At what pressure does the lattice parameter c of LiHgB2C2 (P-3m1) reach 8.80 Å, to within 0.03 Å? This is answered with a series of PBE+D3(BJ) calculations in GPAW. Calculations can be carried out only at 0, 2, 4, 6 and 8 GPa, so any answer is restricted to these settings.

Starting at 0 GPa gives a value of 9.34 Å. At this point the result is too high. It is known that pressure usually shortens the lattice parameters, so the search moves to 2 GPa, obtaining 9.18 Å.

The last two runs, joined by a straight line, point to about 6.7 GPa. Running at the nearest available setting, 6 GPa, gives 8.91 Å. Drawing a straight line through the two most recent points suggests about 7.6 GPa. The closest setting that can be used is 8 GPa, yielding 8.80 Å. With this value inside the tolerance, the workflow finishes.